# Selecting among crystals that contain gallium by transverse speed of sound

The aim is to find, among 13 crystals that contain gallium, a crystal whose transverse speed of sound comes to 2.621 km/s within 0.050 km/s. The transverse speed of sound of one candidate at a time is calculated with MACE-MPA-0 in MACE. Values of the mean nearest-neighbour distance for all candidates, taken from earlier calculations, appear in the following table.

```
candidate	structure	mean nearest-neighbour distance (Å)
AlGa2As2N	Pm	2.20
AlGa3P2N2	Pm	2.08
Al2GaInSb4	Cm	2.70
Hf6GaPb	Pm-3	2.81
GaIn2Cu3O6	C2/m	1.93
Ga5SbAs4	Cm	2.50
AlGaAg2O4	P-3m1	2.02
GaInSbAs	Pmm2	2.62
Ga5As4P	R3m	2.45
Li3AlGa2O6	Cm	1.81
AlGa4InN6	Cm	1.95
GaWP	C2	2.48
Ga2In5As7	R3m	2.60
```

Since earlier results for crystals that contain gallium show that those with a larger mean nearest-neighbour distance mostly have a lower transverse speed of sound, the mean nearest-neighbour distance served as a guide in choosing the next candidate.

The first candidate is Ga2In5As7, which gives 2.049 km/s. The value falls short, so AlGa2As2N is calculated next, as its mean nearest-neighbour distance of 2.20 Å is smaller. This gives 2.590 km/s. That result matches the target of 2.621 km/s, so this crystal is the one that was sought.